We look among 12 crystals that contain caesium for one with a Young's modulus of 43 GPa, within 4 GPa. The Young's modulus is calculated for one candidate at a time, with r2SCAN in VASP. The mean nearest-neighbour distance of the candidates, from earlier calculations, is listed below.

```
candidate	structure	mean nearest-neighbour distance (Å)
CsYCdN2	P-4m2	2.52
CsMgF3	cubic perovskite	2.27
Cs2PtCl6	Fm-3m	2.63
CsPbI3	cubic perovskite	3.44
CsSbO3	cubic perovskite	2.24
CsKCdSe2	P-4m2	3.04
Cs2AgAsBr6	Fm-3m	2.92
CsCl	CsCl type	3.59
CsBr	CsCl type	3.75
CsCdBr3	cubic perovskite	3.00
CsI	rock salt	3.90
CsGaCl3	Fm-3m	2.70
```

The choice follows a trend from earlier results for crystals that contain caesium: where the mean nearest-neighbour distance is larger, the Young's modulus is mostly lower.

1. We start with CsKCdSe2. It gives 22 GPa.
2. Since the value is too low, we try Cs2AgAsBr6. Its mean nearest-neighbour distance of 2.92 Å is smaller. The result is 31 GPa.
3. The last two results suggest, by a linear estimate, a mean nearest-neighbour distance of about 2.76 Å. CsGaCl3 is closest among those left, at 2.70 Å. It yields 30 GPa.
4. The result for CsGaCl3 moved away from the target, against the rule of thumb. So mean nearest-neighbour distance is not all that counts. The search goes on. Since the value is too low, we try Cs2PtCl6. Its mean nearest-neighbour distance of 2.63 Å is smaller. The result is 18 GPa.
5. Cs2PtCl6 breaks the rule of thumb. Its result lies further from the target. Other factors besides mean nearest-neighbour distance matter. The search continues. Since the value is too low, we try CsYCdN2. Its mean nearest-neighbour distance of 2.52 Å is smaller. The result is 42 GPa.

This crystal matches the target of 43 GPa. No further candidates are needed.